The task is to find, among 11 crystals that contain aluminium, the one with an effective electron mass of 0.487 mₑ within 0.030 mₑ. Calculations with PBE in GPAW treat the candidates one by one. Each candidate already has a calculated minimum direct gap from earlier work, listed here:

| candidate | structure | minimum direct gap (eV) |
|---|---|---|
| Al2Tl2SO3 | R-3m | 1.9 |
| Al4SiO8 | C2/m | 4.6 |
| AlGaCu2Te4 | I-4 | 0.5 |
| HfAl2PbO6 | R32 | 3.1 |
| Sc2AlGaO6 | R3 | 4.5 |
| Al2BAsP2 | I-4m2 | 0.8 |
| AlBiO3 | R3c | 3.1 |
| AlGa2As2P | I-4m2 | 1.0 |
| LaScAl2O6 | P4/mmm | 2.5 |
| Sc3AlIn2N6 | P3m1 | 1.5 |
| AlAs | zinc blende | 1.8 |

In earlier results for crystals that contain aluminium, the effective electron mass is mostly larger when the minimum direct gap is larger. The candidates are chosen with this in mind. Sc3AlIn2N6 comes first and gives 0.260 mₑ. Since the value lies below the target, the search picks LaScAl2O6, whose minimum direct gap of 2.5 eV is larger. It gives 0.819 mₑ. A linear estimate from the last two results places the target near a minimum direct gap of 1.9 eV. The closest candidate left is Al2Tl2SO3, at 1.9 eV, which yields 0.468 mₑ. This crystal meets the target of 0.487 mₑ, so no further candidate follows.